The aim here is to find the biaxial strain in the (001) plane at which the mean nearest-neighbour distance of Ni3IrSi3Ge (Pm) reaches 2.3095 Å, to within 0.0009 Å. This was done with calculations using PBEsol in VASP 6.6.1. Because the available runs cover just -1.5, -0.75, 0, +0.75 and +1.5 %, the question can only be answered to the resolution of these settings.

Starting at +1.5 % gives a value of 2.3259 Å. It is known that stretching a crystal usually moves its atoms apart. As the result up to this point was too high, this pointed towards +0.75 %, which gave 2.3214 Å. A linear estimate based on the last two runs gives about -1.23 %. The nearest available setting is -1.5 %, and there the result is 2.3078 Å. With the target between the results for -1.5 % and +0.75 %, a run at 0 % was the obvious next step. It gives 2.3168 Å. The target lies between the results at -1.5 % and 0 %, so the next run was at -0.75 %, between the two. It gives 2.3123 Å. Although 2.3095 Å falls between the results for the adjacent settings -1.5 % and -0.75 %, neither result is within the tolerance, so no suitable setting was found. The best available is -1.5 %, which gives 2.3078 Å. A linear estimate between the two places the target at about -1.22 %.

A summary of each run, in the sequence in which they were made, is given in the table below.

| strain (%) | mean nearest-neighbour distance (Å) |
|---|---|
| 1.5 | 2.3259 |
| 0.75 | 2.3214 |
| -1.5 | 2.3078 |
| 0 | 2.3168 |
| -0.75 | 2.3123 |